The formation energy of crystals of space group I4mm and selection of a candidate with the target value

A crystal with a formation energy of -0.636 eV/atom, within 0.090 eV/atom, was searched for among 9 crystals of space group I4mm. To this end, the formation energy was computed with CP2K, using LDA, for one candidate at a time.

The mean nearest-neighbour distance of each candidate, as known from earlier calculations, is listed in the following table.

```
candidate   mean nearest-neighbour distance (Å)
ZrTiAl6                                  2.7385
MgSnO2                                   2.0514
Cd4SnTe2S3                               2.6921
MoSiGe                                   2.5975
LaGa3Cu                                  2.5416
GaMoAs                                   2.6323
ZrTiGe2O6                                1.9362
CaLaScO4                                 2.0179
SnPb4Te2S3                               2.8631
```

For crystals of space group I4mm, earlier results indicate that the formation energy is mostly higher when the mean nearest-neighbour distance is larger. This relation was applied in selecting the candidates.

The search was started with GaMoAs, giving -0.268 eV/atom. This result is too high, so a crystal with a smaller mean nearest-neighbour distance was chosen next: LaGa3Cu, whose mean nearest-neighbour distance is 2.5416 Å. It gave -0.592 eV/atom. Since this result lies within the tolerance, the search was concluded with this crystal.